At which strain along [100] under uniaxial stress does the uniaxial stress of CdSbS2Br (C2/m) reach 0.64 GPa, within 0.10 GPa? Calculations with PET-MAD-S 1.6 in UPET 0.3.1 can answer this. Runs were possible at a fixed set of settings only. These were -3, -1.5, +1.5 and +3 %.

At -3 %, the calculation gives -1.29 GPa.

It is known that more stretching needs more tensile stress. With the value too low, the search turns to +1.5 %. The result there is 0.58 GPa.

The value is within the tolerance. No further runs are needed.